It is to be determined which of 16 crystals that contain lanthanum reaches a formation energy of -2.52 eV/atom, with a tolerance of 0.10 eV/atom. The calculations are run one candidate at a time in Quantum ESPRESSO, with PBE.

From earlier calculations, the following values of volume per atom are available for the candidates:

| candidate | structure | volume per atom (Å³) |
|---|---|---|
| LaSbSe2O | P4/nmm | 24.7 |
| RbKLa2Te4 | C2/m | 40.7 |
| LaAl2BiO6 | P4/nbm | 11.1 |
| RbSrLaMoO6 | F-43m | 16.0 |
| La2GaInO6 | R-3 | 13.3 |
| LaBi2 | Cmce | 33.6 |
| LaBiS3 | P3m1 | 26.6 |
| La3Sc2InN6 | P3m1 | 15.2 |
| LaZn2Al2 | P-3m1 | 22.8 |
| LiLaSn2O6 | P4/mmm | 13.5 |
| LaRh2 | cubic Laves | 19.1 |
| LaAlInAu3 | P2/m | 21.6 |
| SrLa2In | Heusler | 35.0 |
| LaScO3 | P6_3/mmc | 15.3 |
| LaTeCl | Pnma | 28.8 |
| LaAl4 | I4/mmm | 21.3 |

The candidates were chosen with the help of a trend seen in earlier results for crystals that contain lanthanum: where the volume per atom is larger, the formation energy is mostly higher as well.

A first calculation for LaBiS3 yields -1.20 eV/atom. Too high a value is found, so the search moves to a smaller volume per atom. For La3Sc2InN6, with 15.2 Å³, -1.10 eV/atom is obtained. The rule of thumb is not followed by La3Sc2InN6, whose result lies further from the target. Other factors than the volume per atom must play a part, and the search is continued. With the result above the target, LaAl2BiO6 is calculated next, as its volume per atom of 11.1 Å³ is smaller. This yields -2.64 eV/atom. The linear estimate from the last two results is a volume per atom of about 11.4 Å³. The remaining candidate nearest to that is La2GaInO6, at 13.3 Å³, and it gave -2.54 eV/atom. Since the result lies within the tolerance of the target, the search among the crystals is ended here, after four runs.